The question was which of 9 crystals that contain iron has a transverse speed of sound of 2.5 km/s, within 0.1 km/s. I calculated the transverse speed of sound one candidate at a time with r2SCAN in GPAW 26.7.0. For each candidate, the mean nearest-neighbour distance is known from previous calculations:

```
candidate     structure  mean nearest-neighbour distance (Å)
TiFeTe     half-Heusler                                2.532
Ta3Fe             Fm-3m                                2.748
TaFe3             Fm-3m                                2.570
FeNi3        Cu3Au type                                2.489
TaFeSb     half-Heusler                                2.563
VFeSb      half-Heusler                                2.495
FeCo            WC type                                2.401
NbFeSb     half-Heusler                                2.567
FeCo          CsCl type                                2.463
```

For crystals that contain iron, previous results suggest that the mean nearest-neighbour distance and the transverse speed of sound mostly move in opposite directions. Candidates with a larger mean nearest-neighbour distance should therefore have a lower transverse speed of sound, and I chose on that basis.

The first candidate was FeNi3, and its transverse speed of sound came out as 3.5 km/s. Since the result was too high, I moved to a crystal with a larger mean nearest-neighbour distance, NbFeSb (2.567 Å), and got 3.2 km/s. With the result too high, Ta3Fe came next because of its larger mean nearest-neighbour distance (2.748 Å). It gave 2.1 km/s. To bring the value up, I chose TaFe3, with a smaller mean nearest-neighbour distance of 2.570 Å, and it gave 2.5 km/s. Since this is within the tolerance, this crystal is the answer, found after four runs.